# Setting the Young's modulus of Sr2BrN (R-3m) by variation of share of Sr replaced by Ca

The question is at which share of Sr replaced by Ca the Young's modulus of Sr2BrN (R-3m) reaches 95.0 GPa, within 1.0 GPa. Calculations with PET-OMAD-S in UPET are used to answer it. Calculations could be carried out only at the following settings: 0, 25, 50, 75 and 100 %.

The initial run at 50 % returned 82.1 GPa.
As the value is too low and the direction is not yet known, a second point was calculated at 75 %. The result was 88.1 GPa.
The result moved towards the target without reaching it. A run further on, at 100 %, gave 95.0 GPa.
The result agrees with the target of 95.0 GPa within the tolerance, so no further runs are needed. The search took three runs.

The following table lists the runs in the order of their execution.

```
share replaced (%)  Young's modulus (GPa)
50                                   82.1
75                                   88.1
100                                  95.0
```